Using the pressure to bring the volume per atom of Fe (bcc) to a chosen value

We wanted to find the pressure at which Fe (bcc) had a volume per atom of 11.242 Å³, give or take 0.020 Å³. For that we ran PBE in VASP 6.6.1. Only the settings 0, 2, 4, 6 and 8 GPa are admissible for the calculations.

We started at 0 GPa and got 11.350 Å³.

Since pressure lowers the volume per atom, and our value was too high, we went to 4 GPa next. It came out at 11.137 Å³.

Going by a straight line through the two latest results, the target sat at roughly 2.0 GPa. The closest setting on offer was 2 GPa, which came out at 11.242 Å³.

This result was close enough to the target of 11.242 Å³, and the search ended after three runs.